Calculations with PBE in VASP 6.6.1 are used to find a suitable biaxial strain in the (0001) plane for InAlN2 (P3m1). The target is an in-plane stress of -3.0 GPa. The tolerance is 0.6 GPa. Calculations are restricted to the settings -2, -1, +1 and +2 %.

At +1 %, the first run gives 2.9 GPa. The value so far is too high. Since more stretching needs more tensile stress, the next setting is taken from the side this points to. That setting is -2 %. It gives -6.6 GPa. A straight line through the last two runs reaches the target at about -0.9 %. The nearest available setting is -1 %. The run at -1 % gives -3.2 GPa. The result is close enough to the target. The search finishes after three runs.